**Effect of biaxial strain in the (100) plane on the density of CsO (Immm)**

At what biaxial strain in the (100) plane does the density of CsO (Immm) come to 4.80 g/cm³, within 0.01 g/cm³? Calculations with PBEsol in VASP answer this. Values exist only at -1, 0, +1 and +2 %, with no intermediate settings.

At 0 % the result is 4.87 g/cm³. The result is too high, and because stretching a crystal usually lowers its density, the correction points toward +1 %. The run there gives 4.82 g/cm³. The last step went the right way but not far enough, so +2 % is next, giving 4.76 g/cm³. The search finds no suitable setting. Results for +1 % and +2 %, which are neighbours, bracket 4.80 g/cm³ without either falling within the tolerance. Interpolating linearly between them gives about +1.3 %, while the closest actual setting is +1 %, at 4.82 g/cm³.

The runs are tabulated below in order of execution.

```
strain (%)  density (g/cm³)
0                      4.87
1                      4.82
2                      4.76
```